### TaC (rock salt): adjusting strain along [001] under uniaxial stress to reach a set Fermi velocity

Goal: a Fermi velocity of 9.62 ×10⁵ m/s (within 0.01 ×10⁵ m/s) for TaC (rock salt), reached by changing the strain along [001] under uniaxial stress. Calculations were done with PBEsol in GPAW 26.7.0. The possible settings were -1.5, 0, +1.5 and +3 %, and runs were restricted to these.

Starting at 0 %, we obtained 9.56 ×10⁵ m/s. The value was below the target. Since the direction was not yet known, we tried −1.5 % next and got 9.62 ×10⁵ m/s. This was close enough to 9.62 ×10⁵ m/s, which ended the search after two runs.